## Selecting among crystals that contain oxygen a crystal with a chosen longitudinal speed of sound

The task is to find, among 8 crystals that contain oxygen, a crystal whose longitudinal speed of sound is 4.937 km/s, allowing a deviation of 0.100 km/s. We calculate the candidates one after another with r2SCAN+D3(BJ) in the unnamed plane-wave code. To guide the search we use the mean atomic mass, which is known for each candidate and shown in the following table.

```
candidate	mean atomic mass (u)
NaNbO3 (R-3)	32.78
ZrHfTiGeO8 (P2)	43.18
BaSrHfTiO6 (Pmm2)	54.73
Sc2ZnO4 (spinel)	31.33
LuInCu2O4 (P-3m1)	60.11
Ba2TiSiO6 (Fm-3m)	44.66
ZnGaIn3CdO8 (R3m)	51.43
ScGaAu2O4 (P-3m1)	71.58
```

For crystals that contain oxygen, earlier results suggest a simple rule: where the mean atomic mass is higher, the longitudinal speed of sound is mostly lower. We let this rule guide the search.

To begin with, we calculate Ba2TiSiO6 and find a longitudinal speed of sound of 7.647 km/s. We are above the target, so we look for a higher mean atomic mass. The choice falls on ScGaAu2O4, with 71.58 u, which gives 4.990 km/s. This crystal therefore meets the target of 4.937 km/s, and the search is complete. It took two runs.